A search was made for the biaxial strain in the (001) plane at which the strain normal to the plane of AlB2PN2 (I-4m2) equals 0.9 % to within 0.2 %, using PBEsol as implemented in Quantum ESPRESSO. Calculations are available only at -2.4, -1.2, +1.2 and +2.4 %, so the search is confined to these settings.

Starting at −2.4 %, the calculation gives 1.6 %. It is known that a crystal that is stretched in a plane usually gets thinner across it. As the result so far was too high, the search continued with −1.2 %, yielding 0.8 %. This is close enough to the target of 0.9 %, and the search ended after two runs.